To find which of 15 films with (110) faces reaches an electron affinity of 2.98 eV within 0.20 eV, the candidates are calculated in turn with PBE+D3(BJ) in CP2K.

The following table gives the band gap of the candidates, as obtained in earlier calculations.

```
candidate      crystal structure                     film  band gap (eV)
In2Si2O7(110)               C2/m                    5.1 Å           1.87
ZnCdTeS(110)                   –    9 Å, S at the surface           1.07
SiO2(110)                 rutile                   11.9 Å           3.83
GaP(110)                       –   10 Å, P at the surface           0.99
SiC(110)             zinc blende         10.8 Å, H-capped           2.00
Hg2TeSe(110)              Pmc2_1                    3.9 Å           0.98
CaHF(110)           half-Heusler                   11.5 Å           4.35
InAs(110)            zinc blende                   12.9 Å           0.53
KF(110)                rock salt                    5.6 Å           4.32
RbKIBr(110)               P4/mmm                    3.5 Å           4.03
Ga5As2P3(110)                  –  10 Å, As at the surface           0.80
ZnCdTeSe(110)                  –   9 Å, Se at the surface           1.27
CuI(110)             zinc blende                    8.4 Å           1.73
GeSn(110)            zinc blende          6.5 Å, H-capped           0.90
LiGaO2(110)               P4/mmm                    6.4 Å           0.45
```

Earlier results for films with (110) faces show that those with a larger band gap mostly have a smaller electron affinity. The next candidate is chosen with this in mind.

The search begins with CaHF(110), which gives 0.63 eV. To bring the value up, the next candidate should have a smaller band gap. The choice is SiC(110), at 2.00 eV, which gives 3.10 eV. With this result inside the tolerance, the crystal is identified, and the workflow stops after two runs.